The task is to find, among 12 crystals of space group P3m1, a crystal with a maximum zone-centre phonon frequency without LO shift of 191 cm⁻¹, within 20 cm⁻¹. We calculate the maximum zone-centre phonon frequency without LO shift for one candidate after another, with SevenNet-0 in SevenNet.

For every candidate the mean atomic mass is known in advance, as listed below.

```
candidate,mean atomic mass (u)
GaAlN2,31.2
AlCoNi,48.2
SrAlGeH,47.1
In4As3P,89.4
ZnCdSe2,83.9
Co6Ag5Ru3,85.4
MgMnO2,27.8
BaSiCO,48.4
Ni2RhMo,79.1
AlGa3In2Sb6,99.7
Zn2CdHgS4,71.5
NbVCN,42.5
```

Earlier results for crystals of space group P3m1 show that those with a higher mean atomic mass mostly have a lower maximum zone-centre phonon frequency without LO shift. We use this to guide the choice of candidates.

The calculation for Zn2CdHgS4 comes first and gives 297 cm⁻¹.

The result is above the target. We therefore choose a candidate with a higher mean atomic mass, namely ZnCdSe2 at 83.9 u, and obtain 189 cm⁻¹.

This is close enough to the target, so we have found the crystal in question.